For NaLi2F3 (Immm), the task is to find the pressure at which the band gap comes to 9.98 eV, give or take 0.03 eV. The runs were done with HSE06@PBE in GPAW 26.7.0. Before these calculations, the structures were relaxed with PBEsol, which is a different method from the one used for the values here. One thing to be aware of is that the setting cannot be varied freely. Runs are possible at 0, 1.5, 3, 4.5 and 6 GPa and at no other values.

At 0 GPa, the starting point, the result is 9.77 eV. Starting at an extreme setting has a useful consequence here: the value was too low, so every remaining candidate lies on the same side. The next run used 1.5 GPa and returned 9.96 eV. That is within the tolerance, so the search stops here.